**Finding a crystal with a given elastic constant C13 among crystals of two elements**

Which of 13 crystals of two elements has an elastic constant C13 of 43.5 GPa, within 6.0 GPa? We calculate the elastic constant C13 for one candidate at a time, with PBEsol in VASP 6.6.1. Earlier calculations give the volume per atom of each candidate. The table lists them.

| candidate | volume per atom (Å³) |
|---|---|
| WMo (P4/nmm) | 15.53 |
| WSi2 (I4/mmm) | 13.38 |
| CuIr2 (I4/mcm) | 13.46 |
| TaSe4 (P4/mcc) | 22.04 |
| AgPt (NiAs type) | 15.62 |
| MgS (R3m) | 22.54 |
| CuRu3 (P-6m2) | 13.05 |
| MnHg (P4/mmm) | 17.20 |
| Al2Se3 (R-3c) | 20.37 |
| CaPt5 (P6/mmm) | 17.81 |
| La2O3 (P-3m1) | 15.94 |
| ZnS (P4_2/mnm) | 20.27 |
| NbAl2 (P6/mmm) | 16.01 |

Among crystals of two elements, a larger volume per atom mostly goes with a lower elastic constant C13, as earlier results show. This guides our next pick.

We start with WSi2. The result is 101.9 GPa. Above the target. Next comes La2O3, with a larger volume per atom of 15.94 Å³. It gives 86.9 GPa. This is too high. So we pick a crystal with a larger volume per atom: MnHg, with 17.20 Å³. It gives 84.2 GPa. Too high. Al2Se3 has a larger volume per atom, 20.37 Å³. Its result is 46.3 GPa. This is the crystal we are looking for, so the search ends.